Runs in VASP 6.6.1 with r2SCAN are used to find the pressure at which the band gap of InF3 (R-3c) comes to 5.080 eV, to within 0.008 eV. The available settings are 0, 4, 8 and 12 GPa, and no others.

The first run, at 0 GPa, gives 5.066 eV. 8 GPa comes next and gives 5.149 eV. The opening run, made at the end of the range, came out too low, which left only one direction to search. With the target between the results at 0 GPa and 8 GPa, the run at 4 GPa comes next and gives 5.105 eV. No setting meets the tolerance. The target of 5.080 eV lies between the results for 0 GPa and 4 GPa, which are neighbouring settings, but neither is close enough. The nearer is 0 GPa, at 5.066 eV. A straight line between the two results reaches 5.080 eV at about 1.4 GPa.